Goal: find, among 10 films with (110) faces that contain boron, a crystal whose work function is within 0.020 eV of 4.683 eV. The work function of each candidate is calculated separately with PBEsol in GPAW. For each candidate, the mean nearest-neighbour distance is known from earlier calculations:

| candidate | crystal structure | film | mean nearest-neighbour distance (Å) |
|---|---|---|---|
| FeCoB(110) | Fmmm | 7.1 Å | 2.03 |
| BeAlB(110) | half-Heusler | 5.2 Å | 2.10 |
| CaB6(110) | Pm-3m | 11.7 Å | 1.85 |
| BP(110) | zinc blende | 4.8 Å | 1.92 |
| MoB4(110) | Immm | 7.6 Å | 1.82 |
| ScTaB2(110) | Pmn2_1 | 8.4 Å | 2.07 |
| FeNiB(110) | Fmmm | 5.3 Å | 2.04 |
| BaB6(110) | Pm-3m | 9.0 Å | 1.89 |
| LaB6(110) | Pm-3m | 8.8 Å | 1.86 |
| SrB6(110) | Pm-3m | 14.8 Å | 1.88 |

For films with (110) faces that contain boron, earlier results indicate that the work function is mostly smaller where the mean nearest-neighbour distance is larger. The choice of candidates follows this trend. The search begins with SrB6(110), which gives 4.939 eV. Above target, so the search moves to BP(110), with a larger mean nearest-neighbour distance (1.92 Å), and obtains 5.957 eV. Against expectation, BP(110) moves the result away from the target. The mean nearest-neighbour distance is therefore not the only factor, and further candidates follow. Since the value is above the target, the next candidate has a larger mean nearest-neighbour distance: BeAlB(110) at 2.10 Å, giving 4.672 eV. This value matches the target of 4.683 eV within the tolerance, so the search ends with this crystal.